# Picking one of the crystals that contain phosphorus by its Young's modulus

Among 11 crystals that contain phosphorus, which one comes to a Young's modulus of 121 GPa, within 4 GPa? To find out, SevenNet-l3i5 calculations are run in SevenNet 0.13.0, one crystal at a time. The table below collects the volume per atom for every candidate, as found in earlier calculations.

```
candidate     structure  volume per atom (Å³)
Sr2Ti2P2OF2      I4/mmm                17.438
Ga4In2As3P3          Cm                24.021
Sr2NbPO6         P4/mmm                12.563
CaCdGeP2         P6_3mc                23.859
Zr3P4             I-43d                17.599
Mo3As2P             R32                15.883
Ga5InSb3As2P         Cm                26.825
In5As2P3            R3m                27.681
Al4SbP3            Amm2                22.861
AlGa2As2P            Cm                22.619
HfTiSbP            P3m1                19.476
```

Earlier results for crystals that contain phosphorus show that those with a larger volume per atom mostly have a lower Young's modulus. This guides the choice of the next candidate.

1. We start with Ga5InSb3As2P. Its Young's modulus comes out as 60 GPa.
2. Below the target. Next is HfTiSbP, with a volume per atom of 19.476 Å³, which is smaller. The calculation gives 121 GPa.

So this crystal meets the target 121 GPa, and no further candidates need to be checked.